# A search among crystals of space group Pm that contain sulfur for a given volume per atom

The search covers 11 crystals of space group Pm that contain sulfur, with a target volume per atom of 28.35 Å³ and a tolerance of 0.20 Å³. The volume per atom of one candidate at a time is calculated with rev-vdW-DF2 in Quantum ESPRESSO.

The mean atomic mass of each candidate is already known and is listed below.

```
candidate      mean atomic mass (u)
ZrSeS2                        58.58
Sn4TeSeS2                     93.19
Ge3SnSe2S2                    69.83
Ge4TeSeS2                     70.15
WMo3Te7S                     116.41
Ge3SnTe2S2                    81.99
Ga4Tl4Se7S                   105.08
Ge2Sn2Se3S                    81.46
Sn4AsS2Cl                     81.17
Pb4TeSeS2                    137.44
Bi4Sb4Te5SeS6                111.61
```

Earlier results for crystals of space group Pm that contain sulfur show that a higher mean atomic mass mostly comes with a larger volume per atom. This trend guides the choice of candidates. The calculation for ZrSeS2, chosen first, gives a volume per atom of 22.17 Å³. Too low. Moving to a higher mean atomic mass, the next candidate is WMo3Te7S (116.41 u), with a result of 24.89 Å³. Since the value falls short of the target, a crystal with a higher mean atomic mass is chosen next. This is Pb4TeSeS2, at 137.44 u, which gives 29.66 Å³. Outcome of the screening: no match. Expected range of mean atomic mass, from the results and the search rule: 116.41 u to 137.44 u. Untried candidates in that range: none. Closest computed value: 29.66 Å³, for Pb4TeSeS2.